Matching a chosen formation energy within crystals that contain tungsten

A formation energy of −0.71 eV/atom, to within 0.04 eV/atom, is wanted from among 11 crystals that contain tungsten. The formation energy is worked out in Quantum ESPRESSO 7.5 with PBEsol, one crystal at a time.

Earlier calculations give the volume per atom of each candidate, as listed below.

| candidate | volume per atom (Å³) |
|---|---|
| W3Mo5 (C2/m) | 15.441 |
| W2MoSi3Ge3 (I4mm) | 14.081 |
| VWN2 (Imm2) | 9.245 |
| Nb7W (I4/mmm) | 17.241 |
| ZrNbW2N2 (Amm2) | 13.283 |
| Ti2WMoSi4Ge4 (C2) | 14.338 |
| IrW2MoO8 (Cmm2) | 10.961 |
| ZrTi2WC4 (R-3m) | 10.639 |
| WMoSbP3 (Cm) | 16.045 |
| WMo2Si2Ge4 (C2/m) | 14.349 |
| Pd7W (Fm-3m) | 14.600 |

In earlier results for crystals that contain tungsten, the formation energy was mostly higher where the volume per atom was larger. This rule, limited to crystals that contain tungsten, informs the selection.

W3Mo5 is calculated first and gives −0.01 eV/atom. Above the target, so the search moves to a smaller volume per atom. IrW2MoO8, with 10.961 Å³, gives −1.69 eV/atom. A straight line through the two latest results meets the target at a volume per atom of about 13.574 Å³. ZrNbW2N2 (13.283 Å³) is the nearest still untried, and it gives −0.69 eV/atom. This is the crystal that was looked for, so the search ends here.